### Finding the pressure that gives Ge2SnPb5C4 (P3m1) a chosen lattice parameter c

At which pressure does the lattice parameter c of Ge2SnPb5C4 (P3m1) reach 22.372 Å, within 0.010 Å? This section answers the question with MACE-MPA-0 calculations in MACE 0.3.16. Keep in mind that the settings are fixed in advance. Only 0, 0.5, 1 and 2 GPa can be used.

At 0 GPa, the first run gives a value of 22.468 Å.

To correct a value that is too high, we use the fact that pressure usually shortens the lattice parameters. This leads to 1 GPa, and the run gives 22.345 Å.

Between 0 GPa and 1 GPa, the value passes the target. So the next run is at 0.5 GPa, and it yields 22.403 Å.

No available setting meets the tolerance. The neighbouring settings 0.5 GPa and 1 GPa give results on either side of 22.372 Å, and of these 1 GPa comes closest with 22.345 Å. Interpolating linearly between them, the target would be reached at about 0.77 GPa.